## Finding the biaxial strain in the (001) plane that gives NiPdSiGe (Pmn2_1) the mean nearest-neighbour distance we want

We want the biaxial strain in the (001) plane at which the mean nearest-neighbour distance of NiPdSiGe (Pmn2_1) reaches 2.353 Å, within 0.001 Å, and we find it with PBEsol calculations in GPAW 26.7.0. The settings we can actually compute are -3, -2, -1 and 0 %, and that is the full list.

Running first at 0 %, we get 2.365 Å. Right now we are too high. Here the physics helps: stretching a crystal usually moves its atoms apart. That points us to -1 %, which gives 2.361 Å. Fitting a straight line to the last two results, we land at roughly -3.0 %. The closest setting is -3 %, and there we get 2.353 Å. This one lands close enough to 2.353 Å, inside the tolerance, and the search ends.